This search looked for the biaxial strain in its plane that brought the film height of ReMoS4 (single layer) to 3.326 Å, with a tolerance of 0.004 Å, using MACE-MPA-0 in MACE 0.3.16. Calculations could be carried out only at -1.6, -0.8, 0, +0.8 and +1.6 %.

The first run, at 0 %, gave 3.306 Å. Being too low, the first result alone did not indicate which way to move. A second run at -1.6 % gave 3.347 Å.

A straight line through the last two runs reached the target at about -0.78 %. The nearest setting available was -0.8 %, which gave 3.328 Å. This value was accepted as within the tolerance, which ended the search.

The runs are tabulated below in the order in which they were performed.

```
strain (%),height (Å)
0,3.306
-1.6,3.347
-0.8,3.328
```